### Crystals of space group Im-3: selection by formation energy

The aim was to find which of 15 crystals of space group Im-3 had a formation energy of -0.329 eV/atom, within 0.080 eV/atom. The formation energy was calculated with PBE+U in VASP 6.6.1 for one candidate at a time. The candidates are listed below together with their mean atomic mass, which was known in advance.

```
candidate    mean atomic mass (u)
GdIr4Sn12                     138
EuRu4Sb12                     119
Mn4AgAu3O12                    56
CaMn4Cr3O12                    30
NaV3Mn4O12                     29
Gd12Fe6Sn                     123
SrMn3Ir4O12                    61
SrMn4Cu3O12                    34
CaMn4Cu3O12                    32
GdPt4Ge12                     106
Eu12Co6Pb                     125
Mn3CdCo4O12                    35
BaMn4Cu3O12                    37
CaTi4Cr3O12                    29
CaMn3Sn4O12                    44
```

Earlier results for crystals of space group Im-3 showed that those with a higher mean atomic mass mostly had a higher formation energy, and this guided the choice of candidates.

For SrMn4Cu3O12, the first candidate, the calculated formation energy was -1.712 eV/atom.

Being too low, the result led to the choice of GdPt4Ge12, a crystal with a higher mean atomic mass of 106 u, which yielded -0.350 eV/atom.

With this result the search was complete, as the crystal met the target.